Our goal was a mean nearest-neighbour distance of 2.4523 Å, within 0.0005 Å, for CuRh2 (I4/mcm). The question was which biaxial strain in the (100) plane gave this, and we found out by calculation with MACE-MPA-0 in MACE. We restricted ourselves to 0, +0.5, +1 and +1.5 %, because no calculations could be carried out at any other setting.

The first run, at 0 %, gave 2.4493 Å. We were too low at this stage. Since stretching a crystal usually moves its atoms apart, we moved to +1 %, on the side that should correct this. That run gave 2.4556 Å. Using a linear estimate from the last two runs, we expected the target at about +0.48 %. The run at +0.5 %, the nearest available setting, gave 2.4522 Å. That was close enough, and the search ended here.